# Required strain along [001] under uniaxial stress for a given volume per atom of MgTe (zinc blende)

This memo records a search for the strain along [001] under uniaxial stress at which MgTe (zinc blende) reaches a volume per atom of 32.350 Å³, give or take 0.007 Å³. All runs use PBEsol+D3(BJ)-ATM in the unnamed plane-wave code. Runs are available only at -1, 0, +1 and +2 %.

At 0 % the result is 32.250 Å³.

It is known that stretching a crystal usually gives it more volume. The value I have is too low, so I stepped to +2 % on the appropriate side and obtained 32.346 Å³. The result is within tolerance of the target, so no further runs are needed. Total: two runs.